The isotropic strain at which GaAs (zinc blende) has a volume per atom of 20.74 Å³ (tolerance 0.20 Å³) is determined from a series of PBEsol calculations with the unnamed plane-wave code. Calculations are available only at -3, -2, 0, +1.5 and +3 %.

The first run, at 0 %, gives 22.65 Å³.

The result is too high. The next setting, −3 %, was taken on the side indicated by the fact that a stretched lattice has more volume per atom. It gave 20.67 Å³.

This is within the tolerance of the target, and the search ends.